At which strain along [1-100] under uniaxial stress does the maximum zone-centre phonon frequency without LO shift of SrPtAs (P6_3/mmc) reach 212.0 cm⁻¹, within 0.7 cm⁻¹? We answer this with PBE calculations in the unnamed code. The settings you can choose from are -3.6, -2.4, -1.2 and 0 %, and nothing in between can be run.

We start at 0 % and get 206.9 cm⁻¹.

Our first run sat at the end of the range of settings, and its value came out too low. Only settings on one side remain, so we try -1.2 % next, which gives 212.4 cm⁻¹.

This lies within the tolerance of the target, so no further runs are needed.